Using LDA in SIESTA, we look for the biaxial strain in the (0001) plane that gives NbWS4 (P-6m2) a volume per atom of 17.852 Å³, within 0.030 Å³. Calculations are available only at the following settings: -1, -0.5, 0, +0.5 and +1 %.

At 0 %, the starting point, the result is 17.562 Å³. The value so far is too low. Since stretching a crystal usually gives it more volume, the next setting lies on the side that corrects this, and it is +1 %. It gives 17.864 Å³. This lies within the tolerance of the target, so the search ends after two runs. Between the runs, interpolation puts the point where the value is exactly 17.852 Å³ at about +0.960 %.